### The Young's modulus of crystals of four elements and the search for a target value

The aim is to find which of 9 crystals of four elements has a Young's modulus of 61.6 GPa, within 6.0 GPa. The Young's modulus is calculated for one candidate at a time with PET-OMat-S in UPET. The table below lists the mean nearest-neighbour distance of every candidate, taken from earlier calculations.

| candidate | mean nearest-neighbour distance (Å) |
|---|---|
| Al2In4P3N3 (P3m1) | 2.21 |
| Li2Ga2Te3Se (Fmm2) | 2.57 |
| Pd3W3Si2Ge (P-6) | 2.47 |
| AlGa4In3Sb8 (Pm) | 2.72 |
| ZrCr2MoN4 (P3m1) | 2.12 |
| Ba2InPO6 (P4/mmm) | 2.07 |
| Si4Ge3SnC2 (Cm) | 2.10 |
| Mn2CoNiSi2 (P-3m1) | 2.36 |
| Hf2Ti3W3Si8 (Pmm2) | 2.60 |

The choice was guided by earlier results for crystals of four elements, among which those with a larger mean nearest-neighbour distance mostly have a lower Young's modulus.

1. For the first candidate, ZrCr2MoN4, the result is 373.5 GPa.
2. The result is above the target, so we choose a crystal with a larger mean nearest-neighbour distance, namely AlGa4In3Sb8 (2.72 Å). It gives 57.8 GPa.

The result matches the target of 61.6 GPa within the tolerance, so this crystal is the one sought.